Films with (110) faces screened for ionisation energy

Which of 9 films with (110) faces has an ionisation energy of 5.6 eV, within 0.1 eV? The ionisation energy is calculated with r2SCAN in VASP, one candidate at a time. Before these calculations, the structures had been relaxed with PBEsol. The band gap of every candidate has been calculated before. These values appear in the table.

```
candidate,crystal structure,film,band gap (eV)
Na2Mg2SbAs(110),Pmma,9.0 Å,1.353
LiMgSb(110),half-Heusler,6.7 Å,0.529
BAs(110),–,"14 Å, As at the surface",0.547
SiO2(110),C222_1,4.4 Å,6.363
Pb2SeS(110),P4/mmm,6.0 Å,1.783
PbSe(110),rock salt,10.8 Å,0.206
Zr3Sn3Se2S10(110),–,"8 Å, Se at the surface",0.998
PbTe(110),rock salt,11.5 Å,0.451
CsRbPt3S4(110),Fmm2,5.5 Å,0.431
```

For films with (110) faces, band gap and ionisation energy mostly rise together in earlier results. A larger band gap thus points to a higher ionisation energy. This rule is limited to films with (110) faces.

The search begins with Zr3Sn3Se2S10(110). The result is 6.3 eV. Too high. Next comes PbSe(110), whose band gap is smaller at 0.206 eV. Its result is 4.5 eV. By a linear estimate, the target corresponds to a band gap of about 0.690 eV. Among those left, BAs(110) (0.547 eV) is closest. The calculation gives 5.3 eV. The search ends without a match. The results so far and the search rule place the wanted band gap between 0.547 eV and 0.998 eV. None of the untried candidates falls in that range. The closest result was 5.3 eV, for BAs(110).